Among 14 crystals that contain aluminium, one with an effective hole mass of 0.41 mₑ to within 0.06 mₑ is sought. Candidates are calculated one after another, using r2SCAN in VASP. Earlier calculations give the following values of band gap for the candidates.

| candidate | band gap (eV) |
|---|---|
| Al2BiAs (P-4m2) | 0.565 |
| AlGaCu2Se4 (P222_1) | 0.956 |
| Al2GaIn5N8 (Cm) | 0.921 |
| Al2GaAs2P (I-4m2) | 1.724 |
| NbAlO4 (P2_1/c) | 1.973 |
| CaHfAl2O6 (P4/mmm) | 2.611 |
| Al4InSb4P (I-4) | 1.491 |
| AlGa3Ag4Te8 (C2) | 0.875 |
| CsAlS2 (C2/c) | 4.100 |
| CsAlBr2Cl2 (R3m) | 1.290 |
| AlInCu2O4 (P2/m) | 1.401 |
| Sc3AlN4 (Imm2) | 1.259 |
| AlGa3Sb3P (R3m) | 0.337 |
| AlGa3Sb2P2 (Cm) | 0.406 |

The selection relies on a trend seen in earlier results for crystals that contain aluminium: a larger band gap mostly accompanies a larger effective hole mass.

The search begins with Al2BiAs, which gives 0.13 mₑ. This is below the target, so a crystal with a larger band gap is taken next: AlGaCu2Se4, with a band gap of 0.956 eV. It gives 0.34 mₑ. Since the value falls short of the target, the search moves to a larger band gap and takes Sc3AlN4 (1.259 eV). Its result is 0.39 mₑ. The calculation for Sc3AlN4 yields 0.39 mₑ and thereby meets the target, after three runs.